The question addressed here is which biaxial strain in the (001) plane gives NiAgPt2Si4 (Pm) a density of 9.362 g/cm³, with a tolerance of 0.020 g/cm³. The answer is obtained from MACE-MPA-0 calculations in MACE 0.3.16. Calculations are available only at the following settings: -1.5, 0, +1.5 and +3 %.

Starting at +1.5 %, the value obtained is 9.235 g/cm³. At this stage the result is too low. It is known that stretching a crystal usually lowers its density. The search therefore moves to 0 %, where the calculated value is 9.371 g/cm³. This is sufficiently close to 9.362 g/cm³, and the search concludes at this point.